We search 11 crystals that contain zirconium for a density of 5.9 g/cm³ within 0.2 g/cm³, running PET-OMat-S in UPET for one candidate after another.

Known values of the mean atomic mass for the candidates:

\begin{tabular}{lr}
\hline
candidate & mean atomic mass (u) \\
\hline
ZrMo5N6 (P-3m1) & 55 \\
ZrNi5 (F-43m) & 64 \\
ZrTa4C5 (C2/m) & 88 \\
ZrTiWN3 (P3m1) & 61 \\
Sc2ZrN3 (Immm) & 37 \\
Zr3V2MoSi3 (Amm2) & 62 \\
Zr5AgSb3 (P6\_3/mcm) & 103 \\
ZrTiC2 (R-3m) & 41 \\
ZrTaSi2 (P2\_1/m) & 82 \\
ZrTi7Si8 (Amm2) & 41 \\
ZrTi3O8 (Immm) & 30 \\
\hline
\end{tabular}

Previous results for crystals that contain zirconium show mean atomic mass and density rising together in most cases, with a higher mean atomic mass usually paired with a higher density. This guides the selection. The search begins with ZrTi3O8, whose density is 4.4 g/cm³. Too low. The next candidate, ZrTiC2, has a higher mean atomic mass of 41 u and gives 5.8 g/cm³. This is the crystal the search was looking for.